At which strain along [010] under uniaxial stress does the mean nearest-neighbour distance of HfSnO4 (Cmmm) reach 2.0575 Å, within 0.0009 Å? Calculations with PBEsol in VASP answer this. We can run at -2, -1, 0, +1 and +2 %. No other settings are possible.

The first run, at −1 %, gives 2.0667 Å. The current value is too high. The next setting follows from physics, because stretching a crystal usually moves its atoms apart. We choose −2 %. It yields 2.0571 Å. This result meets the target. The search stops after two runs.